Among 10 crystals with the rock-salt structure, we look for one whose minimum direct gap is 1.965 eV, allowing 0.100 eV. Each candidate's minimum direct gap is calculated in turn using PBE in FLEUR. The crystal structures had been relaxed beforehand with a different method, PBEsol.

The table below gives the mean atomic mass of each candidate, which is already known.

| candidate | mean atomic mass (u) |
|---|---|
| MgO | 20 |
| SrS | 60 |
| CsI | 130 |
| RbH | 43 |
| TlBr | 142 |
| AlN | 20 |
| CsH | 67 |
| TlF | 112 |
| BN | 12 |
| BaSe | 108 |

Earlier results for crystals with the rock-salt structure show that those with a higher mean atomic mass mostly have a smaller minimum direct gap, and we use this to guide the choice of the next candidate.

1. For the first candidate, CsI, the calculation gives 4.043 eV.
2. That is too high, so the next candidate should have a higher mean atomic mass: TlBr, with 142 u, which gives 1.964 eV.

The search is thus finished after two runs, since this crystal is the one we set out to find.